A search among crystals that contain tungsten for a chosen density

In this section, 11 crystals that contain tungsten were searched for one with a density of 9.70 g/cm³ to within 0.40 g/cm³. The runs were made one after another with PBE in VASP. The mean atomic mass of each candidate was already known and is listed in the following table.

```
candidate        mean atomic mass (u)
WO3 (Im-3)                         58
HfW5Si9 (Fmm2)                     90
TaWC2 (Fd-3m)                      97
ZrWSi4 (Amm2)                      65
W2SiN (P4/mmm)                    102
HfTaW (Imma)                      181
TiTaW (P3m1)                      138
ZrCu6W (Pmm2)                      82
Al10WMo (P312)                     46
TaWSb2 (P-6m2)                    152
AuW (CsCl type)                   190
```

In choosing among the candidates, use was made of earlier results for crystals that contain tungsten: those with a higher mean atomic mass had mostly shown a higher density.

The first candidate was Al10WMo, whose density came out at 4.92 g/cm³.

The result fell short of the target, and a candidate with a higher mean atomic mass was chosen, W2SiN at 102 u. This gave 12.90 g/cm³.

By a linear estimate through the last two results, the target lay at a mean atomic mass of about 80 u. Of those not yet calculated, ZrCu6W, at 82 u, came closest. It gave 9.91 g/cm³.

The crystal examined last was accordingly the one being looked for.